The question is which pressure gives Ti3VO8 (P-4m2) a volume per atom of 11.31 Å³, with a tolerance of 0.02 Å³. Runs with PBE in Quantum ESPRESSO 7.5 settle it. Our calculations admit no settings other than 0, 2.5, 5 and 7.5 GPa.

We start the search at 0 GPa, which gives 11.46 Å³.

The value so far is too high. Since pressure lowers the volume per atom, the next run moves to 2.5 GPa, which gives 11.30 Å³. Here the result reaches the target of 11.31 Å³ within the tolerance, and the search ends.